Which of 14 crystals that contain nitrogen has a minimum optical phonon frequency of 260.10 cm⁻¹, within 7.00 cm⁻¹? The minimum optical phonon frequency is calculated with PBEsol in VASP 6.6.1, one candidate at a time.

Below is the volume per atom of each candidate, taken from earlier calculations.

| candidate | structure | volume per atom (Å³) |
|---|---|---|
| Mg3CdI2N2 | Cmm2 | 22.029 |
| ZnMoN2 | P6_3/mmc | 9.678 |
| Al2BN3 | I-4m2 | 8.842 |
| B2AsN | R3m | 9.692 |
| AgCSN | R3m | 21.619 |
| HfTi2TaN4 | Pmm2 | 10.135 |
| Nb4Ru2CN | P-3m1 | 13.446 |
| YScAl2N4 | P-42m | 13.073 |
| AlSb2P2N | P3m1 | 20.915 |
| Ga2PN | P3m1 | 15.517 |
| HfSiN2O | Cc | 15.051 |
| TiV2CN2 | P-6m2 | 8.971 |
| Pd2NCl | P-4m2 | 14.884 |
| KN2 | I4/mmm | 17.972 |

Earlier results for crystals that contain nitrogen show that those with a larger volume per atom mostly have a lower minimum optical phonon frequency. This trend guided the choice of candidates.

1. First, Mg3CdI2N2 is calculated: 62.90 cm⁻¹.
2. With the value too low, the next candidate is Al2BN3, with a smaller volume per atom (8.842 Å³). It yields 260.83 cm⁻¹.

This crystal satisfies the target, and no further candidates are needed.